Which of 9 crystals of three elements has a maximum zone-centre phonon frequency without LO shift of 375.99 cm⁻¹ (tolerance 8.00 cm⁻¹)? Candidates are evaluated sequentially with PET-OMat-S in UPET 0.3.1. From earlier calculations, the candidates have the following mean nearest-neighbour distances:

| candidate | mean nearest-neighbour distance (Å) |
|---|---|
| Ti3Cu2Mo (P4/mmm) | 2.672 |
| MnGa2Cu (P4/mmm) | 2.633 |
| Mg4As2Se (P-6m2) | 2.561 |
| ZnAl3Ni4 (P4/mmm) | 2.486 |
| CuAuTe2 (R-3m) | 2.791 |
| SiGe5N8 (R-3m) | 1.924 |
| Si4Ge5Sn (R3m) | 2.442 |
| Ni2CuMo (Heusler) | 2.517 |
| Mg5Te2S3 (R3m) | 2.533 |

The selection is guided by earlier results for crystals of three elements: in these, the maximum zone-centre phonon frequency without LO shift mostly falls as the mean nearest-neighbour distance rises. Initial candidate: Ti3Cu2Mo, with 270.54 cm⁻¹. The value falls short of the target. Mg5Te2S3, whose mean nearest-neighbour distance is smaller at 2.533 Å, is calculated next. It gives 380.00 cm⁻¹. This crystal is therefore identified as the one sought, and no further candidates are examined.